### Matching a target density across crystals that contain oxygen

We search 13 crystals that contain oxygen for one with a density of 7.5 g/cm³, within 0.1 g/cm³, and calculate each candidate in turn with PET-MAD-S 1.6 in UPET 0.3.1. The known mean atomic mass of every candidate appears in the following table.

\begin{tabular}{lr}
\hline
candidate & mean atomic mass (u) \\
\hline
NaScHf2O6 (Pmm2) & 52.09 \\
NaMoSO (R3m) & 41.75 \\
ZrHfNb2O8 (Amm2) & 48.63 \\
WMoS2O2 (Cmmm) & 62.65 \\
Zr2HfNbO8 (Pmm2) & 48.49 \\
CdAl2O4 (spinel) & 32.91 \\
Ba2HfPbO6 (P4/mmm) & 75.63 \\
ScAl2InO6 (P-3m1) & 30.97 \\
BaSrHfTiO6 (Cm) & 54.73 \\
RhWS2O2 (Cmmm) & 63.81 \\
GaInO3 (R-3) & 46.51 \\
InSi2SbO8 (I-4m2) & 35.06 \\
Li5CuSO2 (P4/mmm) & 18.03 \\
\hline
\end{tabular}

Earlier results for crystals that contain oxygen suggest a rule of thumb. If the mean atomic mass is higher, the density is mostly higher as well, and this steers the search.

First comes BaSrHfTiO6, with a result of 6.9 g/cm³.

Too low, so we pick WMoS2O2, with a higher mean atomic mass of 62.65 u, and get 7.2 g/cm³.

From the last two points, a straight line gave about 70.57 u for the mean atomic mass at the target. Ba2HfPbO6, with 75.63 u, was nearest among those left and gave 8.3 g/cm³.

A straight line through the last two results puts the target at a mean atomic mass of about 66.19 u. Of the crystals left, RhWS2O2 comes nearest, with 63.81 u. It gives 7.5 g/cm³.

The search therefore ends with this crystal as the one we are looking for.